At what pressure does the mean nearest-neighbour distance of Ge5PbC2 (P3m1) come to 2.183 Å, within 0.004 Å? This is settled by calculations with CP2K using PBEsol. Only the settings 0, 4, 8 and 16 GPa are accessible to the calculations, which restricts the comparison to these points.

The search begins at 0 GPa, where the result is 2.264 Å. The result so far was too high, and since pressure usually brings the atoms closer together, the next run used 8 GPa, which gave 2.209 Å. The previous step fell short, though in the correct direction, and a run at 16 GPa beyond it gives 2.184 Å. This value is within the tolerance of the target, so no further runs were needed, and the search was complete after three runs.